The aim is to find the pressure at which the lattice parameter a of RbScTi2O6 (I-42m) reaches 5.275 Å, within 0.005 Å. Calculations with r2SCAN in VASP are used to answer this. Calculations are available only at the settings 0, 2.5, 5 and 10 GPa.

Starting at 0 GPa, the calculation produces 5.380 Å. It is established that pressure usually shortens the lattice parameters. Since the value so far is too high, the search moved to 5 GPa, where the calculation gave 5.324 Å. A linear estimate from the last two results places the target near 9.4 GPa. The closest setting that can be used is 10 GPa, and it yields 5.276 Å. The result falls within the tolerance, which ends the search after three runs.